Worked example: the pressure at which SrIBr (P4/nmm) reaches a given minimum direct gap

At what pressure does the minimum direct gap of SrIBr (P4/nmm) reach 3.09 eV, to within 0.01 eV? We answer this with calculations using WC in Elk 10.4.9. All geometries were taken from earlier relaxations with PBE. Only the settings 0, 0.5, 1 and 1.5 GPa can be computed. Intermediate values are not available.

The first run, at 0 GPa, gives 3.21 eV. The opening run, at an extreme setting, gave too high a value. That leaves settings on a single side. Next is 0.5 GPa, with a result of 3.17 eV. A linear estimate from the last two runs puts the target at roughly 1.50 GPa. The nearest setting we can use is 1.5 GPa, and there the result is 3.09 eV. The value is now close enough to 3.09 eV, and no further runs are needed.